The aim is to find the biaxial strain in the (001) plane that brings the volume per atom of Nb4SiCN2 (C2/m) to 13.59 Å³ with a tolerance of 0.03 Å³. Calculations are carried out at the LDA level in SIESTA 5.4.2. Runs are available exclusively at 0, +1.5, +3 and +4.5 %, and no intermediate settings were examined.

Starting at +4.5 %, we obtain 13.65 Å³. The result to date is too high. It is established that stretching a crystal usually gives it more volume, so the search continues with +1.5 %, for which a value of 13.25 Å³ is obtained. The target lies between the results at +1.5 % and +4.5 %, so the next run is at +3 %, which yields 13.50 Å³. The search terminates without success. The settings +3 % and +4.5 %, which are neighbours in the available range, bracket 13.59 Å³ without either meeting the tolerance. Of these, +4.5 % comes closest, with 13.65 Å³, and linear interpolation suggests approximately +3.9 %.